### Finding the biaxial strain in the (010) plane that gives Si15Ge (Amm2) the wanted minimum direct gap

Question: at which biaxial strain in the (010) plane does Si15Ge (Amm2) reach a minimum direct gap of 0.79 eV, to within 0.01 eV? The answer comes from r2SCAN calculations run in VASP. The available runs cover 0, +0.5, +1 and +1.5 %, and nothing in between or beyond.

A first calculation at 0 % comes out at 0.89 eV.

An extreme setting was tried first. The value there is too high. Only one direction is left open. Setting +1 % is run next. It yields 0.79 eV. This is close enough to the target of 0.79 eV, and the search ends after two runs.